Biaxial strain in the (0001) plane as a control on the minimum direct gap of Li2NbBiO6 (R-3)

This section traces a search for the biaxial strain in the (0001) plane at which the minimum direct gap of Li2NbBiO6 (R-3) equals 2.992 eV, within 0.006 eV, based on HSE06@PBE calculations performed in GPAW. All calculations start from crystal structures that were first relaxed with PBE. It should be kept in mind that the calculations were restricted to -1, -0.5, 0, +0.5 and +1 %.

At 0 %, the initial run returns 2.959 eV.

That falls short of the target. To learn which way the value moves, a second run is made at +0.5 %, yielding 2.928 eV.

A linear estimate from the last two results places the target near -0.53 %. We therefore run at -0.5 %, the closest available setting, and obtain 2.990 eV.

This meets the target: at -0.5 %, the value is 2.990 eV, close enough to 2.992 eV. The search took three runs.